Our question: at what biaxial strain in the (0001) plane does the minimum direct gap of Ga3InSe3S (P3m1) reach 1.026 eV, within 0.050 eV? We answer it with HSE06@PBE calculations in GPAW 26.7.0. Keep in mind where the structures come from. They were relaxed earlier with r2SCAN+D3(BJ). We can only run the calculation at a fixed set of settings. These are -1, 0, +1 and +2 %.

We start at 0 %. The result is 1.413 eV. That is too high. One run does not tell us which way to go. So we make a second run, at +1 %. It gives 1.175 eV.

Draw a straight line through the last two runs. It reaches the target at about +1.6 %. The nearest available setting is +2 %. It gives 0.931 eV. None of the settings gives a result within the tolerance. The target of 1.026 eV is bracketed by the neighbours +1 % and +2 %. Of these, +2 % comes closest, with 0.931 eV. If we join the two results by a straight line, the target sits at about +1.6 %.